For Al2AsP (R-3m), the aim is to find the biaxial strain in the (0001) plane at which the density comes to 3.87 g/cm³ within 0.01 g/cm³. Calculations with GFN1-xTB, carried out in tblite, settle the matter. Only the settings -1, 0, +1 and +2 % are open to calculation, which means that the value in question has to be located within this fixed set.

The first run, at 0 %, gives 3.95 g/cm³. It is known that stretching a crystal usually lowers its density. With the current value too high, this fixes the side on which the search must continue, and the run with +1 % returned 3.91 g/cm³. A linear estimate from the last two results places the target at about +2.0 %, so the next run is made at +2 %, the closest setting available, and gives 3.87 g/cm³. The result falls within the tolerance of the target, and the search is complete after three runs.